One by one, 15 crystals of four elements are calculated with PBE in GPAW 26.7.0, with the goal of finding a mean nearest-neighbour distance of 2.5454 Å within 0.0500 Å. The table below lists the mean atomic mass of each candidate, which is already known.

```
candidate    structure  mean atomic mass (u)
Ba2NaLiBi2       P-62m                   120
BaCaAl4Ga4        Cmmm                    56
Na2LiSc3S6        P2/m                    32
TiTaCoRu          P4mm                    97
Cs3KAg2As2          Pm                   100
SiSnN2O             Cc                    38
CaZrAu2Se4       I-4m2                   105
Al2InSbAs2        P3m1                    73
ScMn6Ge2Sn4     P6/mmm                    77
MgHgTeSe          P3m1                   108
CoNi2WO6            R3                    46
AlB2AsP2          P3m1                    31
HfTi2MoC4         P2/m                    52
HfTaSnC           Pmm2                   123
Ba2HfReO6       P4/mmm                    74
```

For crystals of four elements, earlier results indicate that the mean nearest-neighbour distance is mostly larger where the mean atomic mass is higher. This relation helps in choosing which candidate to try.

For TiTaCoRu, the first candidate, the calculated mean nearest-neighbour distance is 2.6480 Å.

As the value is too high, the next candidate should have a lower mean atomic mass. For ScMn6Ge2Sn4, with 77 u, the calculation gives 2.6209 Å.

Since the value is too high, we move to a crystal with a lower mean atomic mass, namely Al2InSbAs2 at 73 u. Its result is 2.5366 Å.

That crystal meets the target within the tolerance, so the search concludes here, having taken three runs.